Goal: find which of 13 crystals that contain selenium has a band gap of 3.1 eV, within 0.1 eV. Candidates are calculated one at a time with TASK in GPAW. The structures used here had been relaxed with PBEsol. The mean atomic mass is available for all candidates:

```
candidate     structure  mean atomic mass (u)
Cd2Hg8TeSeS8         Pm                114.63
MgZn2Se3           P3m1                 65.33
Cd4TeSe2S          P3m1                 95.91
CdSnSeS             R3m                 85.54
GeSe2            P3_121                 76.86
GeSnSeS             R3m                 75.59
GePb2Se3           P3m1                120.66
ZnCdSe2             R3m                 83.93
Hg4TeSe3          P-43m                145.86
Be2Cd2TeSe3        P3m1                 75.92
Zn2SeS              R3m                 60.45
RuSe2              Pnnm                 86.34
BaSe          rock salt                108.15
```

The choice is guided by earlier results for crystals that contain selenium: there, a higher mean atomic mass mostly means a smaller band gap.

The first calculation, for Hg4TeSe3, gives 0.0 eV. The result is below the target, so the next candidate has a lower mean atomic mass. RuSe2, at 86.34 u, gives 0.8 eV. Since the value is too low, we pick MgZn2Se3, whose mean atomic mass is lower at 65.33 u. The result is 3.2 eV. This crystal is therefore the one looked for. Search complete after three runs.